**The transverse speed of sound across crystals of space group P6/mmm and the search for a chosen value**

The aim is to identify, among 10 crystals of space group P6/mmm, one with a transverse speed of sound of 4.3 km/s within 0.1 km/s, and to this end the candidates are calculated one at a time with PBEsol in VASP 6.6.1.

For all candidates the mean atomic mass is known in advance, as the following table shows.

```
candidate  mean atomic mass (u)
SrHfCu10                   75.1
Ti                         47.9
In2Ni3Ag                   85.6
YC2                        37.6
LaAg3B2                    80.7
HfAl2                      77.5
LiPt5                     163.7
MgTi3B8                    21.2
In2Ni3Sb                   87.9
TaCu2                     102.7
```

Among crystals of space group P6/mmm, a higher mean atomic mass has mostly gone together with a lower transverse speed of sound in earlier results, which provides a guide for the search.

For the first candidate, In2Ni3Sb, the result is 2.3 km/s.

The result is too low, so a candidate with a lower mean atomic mass is needed, and Ti, at 47.9 u, gives 3.6 km/s.

From a straight line through the last two results, the target should correspond to a mean atomic mass of roughly 26.4 u, and the nearest remaining candidate, MgTi3B8 with 21.2 u, gives 7.6 km/s.

A linear estimate from the two latest results gives a mean atomic mass of about 43.2 u for the target, and YC2, which at 37.6 u comes nearest among the remaining crystals, gives 4.3 km/s.

With this result, the crystal in question is identified as the one that was sought, after four runs in total.